### The basal-plane lattice thermal conductivity at 300 K as a search criterion across crystals of space group R3m

The goal is a basal-plane lattice thermal conductivity at 300 K of 237 W/(m K), within 3 W/(m K). We test 14 crystals of space group R3m one by one, using PET-OMAD-S in UPET.

The table lists the Debye temperature of each candidate, taken from earlier calculations.

```
candidate    elastic Debye temperature (K)
Sc3GaInN5                           609.72
AlGa3InP5                           379.77
AlGa3InN5                           559.35
Cd5Se4S                             182.51
GeTe                                230.83
AlIn4P5                             312.89
AlGa3InSb5                          229.57
AlGa3InAs5                          292.98
AlN                                 901.54
AlGa2In2Sb5                         218.35
KNbO3                               434.16
Si3Ge                               470.11
Si3Sn                               358.73
Ge11Pb3                             208.36
```

Earlier results for crystals of space group R3m show that a higher Debye temperature mostly goes with a higher basal-plane lattice thermal conductivity at 300 K. This guides the choice.

We start with Si3Ge. It gives 66 W/(m K).

Since the value is too low, we try AlN. Its Debye temperature of 901.54 K is higher. The result is 238 W/(m K).

It meets the target within the tolerance. The search ends after two runs.